# Finding the pressure that gives Ca (fcc) the wanted density

I am searching for the pressure that brings the density of Ca (fcc) to 1.74 g/cm³, within 0.01 g/cm³. Each run is an optB88-vdW calculation in VASP. Runs are possible at 0, 0.5, 1 and 2 GPa and at no other setting.

First setting tried: 0.5 GPa. Result: 1.70 g/cm³. So far the result is too low. I know that pressure raises the density, so the next setting to try was 2 GPa. It gave 1.82 g/cm³. By a straight line through the last two results, the target lies at about 1.00 GPa. I ran the nearest setting, 1 GPa, and got 1.74 g/cm³. Good enough: the result is within tolerance, and I made three runs in total.